Exercise: at which share of S replaced by Te does the band gap of Mg2SeS (R-3m) reach 0.64 eV, within 0.06 eV? Calculations with PBEsol in the unnamed code answer this. We may compute the crystal at 0, 25, 50, 75 and 100 % and at no other setting.

Start at 50 %: the result is 0.86 eV.

This is too high, and one run cannot show which way to go, so a second run is made at 25 %. It gives 1.36 eV.

That went the wrong way, so the next setting is 75 %, across from the earlier runs. It yields 0.63 eV.

This meets the target: at 75 % the value is 0.63 eV, after three runs.

Between the runs, an interpolation puts exactly 0.64 eV at about 73.9 %.

The runs are listed below in the order in which they were made.

| share replaced (%) | band gap (eV) |
|---|---|
| 50 | 0.86 |
| 25 | 1.36 |
| 75 | 0.63 |